Screening crystals of space group P31m for a target transverse speed of sound

The question is which of 11 crystals of space group P31m has a transverse speed of sound of 4.01 km/s, within 0.06 km/s. The transverse speed of sound is calculated for one candidate at a time with r2SCAN in the unnamed plane-wave code.

Each candidate's volume per atom, known from earlier calculations, appears in the following table.

| candidate | volume per atom (Å³) |
|---|---|
| GaIn5N6 | 14.801 |
| In6AsN5 | 17.249 |
| Si9GeSn2 | 22.504 |
| ZnCd5SeS5 | 24.877 |
| Si9Ge2Sn | 21.573 |
| AlGa2In3As3P3 | 24.239 |
| GaIn5P6 | 24.755 |
| Ga6PN5 | 12.608 |
| AlIn5N6 | 14.580 |
| Al6AsN5 | 11.903 |
| Al2GaIn3N6 | 13.093 |

Earlier results for crystals of space group P31m show that those with a larger volume per atom mostly have a lower transverse speed of sound, and this guides the choice. The search opens with Si9Ge2Sn, which gives 4.29 km/s. With the result too high, Si9GeSn2 is chosen for its larger volume per atom of 22.504 Å³. It yields 4.04 km/s. Thus the crystal being looked for is found after two runs.